For MgO (rock salt), the strain along [111] under uniaxial stress giving a volume per atom of 9.695 Å³ (within 0.008 Å³) is determined by PET-OMat-S calculations in UPET. Runs can be made at 0, +0.75, +1.5 and +2.25 % and at no other settings.

At 0 %, the first run yields 9.639 Å³. The result so far is too low. The search continues on the side indicated by the fact that stretching a crystal usually gives it more volume, with +0.75 % giving 9.691 Å³. This is within tolerance of the target, 9.695 Å³, and the search ends after two runs.